We want a crystal with a Debye temperature of 406.1 K, give or take 8.0 K, from a set of 8 crystals that contain magnesium. Each candidate gets its own PBE+D3 calculation in SIESTA.

The mean atomic mass of each candidate is known in advance and listed here.

```json
[
  {"candidate": "Rb2CaMgF6", "structure": "Fm-3m", "mean atomic mass (u)": 34.93},
  {"candidate": "MgTe", "structure": "zinc blende", "mean atomic mass (u)": 75.95},
  {"candidate": "Mg2SeS", "structure": "R3m", "mean atomic mass (u)": 39.91},
  {"candidate": "Mg2CdHg2S5", "structure": "I-4m2", "mean atomic mass (u)": 72.25},
  {"candidate": "MgZnAl4O8", "structure": "F-43m", "mean atomic mass (u)": 23.26},
  {"candidate": "CaMgGe", "structure": "half-Heusler", "mean atomic mass (u)": 45.67},
  {"candidate": "MgTe", "structure": "rock salt", "mean atomic mass (u)": 75.95},
  {"candidate": "MgHgS2", "structure": "P-4m2", "mean atomic mass (u)": 72.25}
]
```

The choice is guided by earlier results for crystals that contain magnesium. There, crystals with a higher mean atomic mass mostly had a lower Debye temperature.

We start with MgHgS2 and get 198.4 K. That is below the target. A crystal with a lower mean atomic mass should help, so CaMgGe (45.67 u) is next, giving 343.6 K. The linear estimate is a mean atomic mass of about 34.23 u. Rb2CaMgF6, whose mean atomic mass is 34.93 u, comes nearest and gives 404.3 K. This crystal meets the target, and we stop.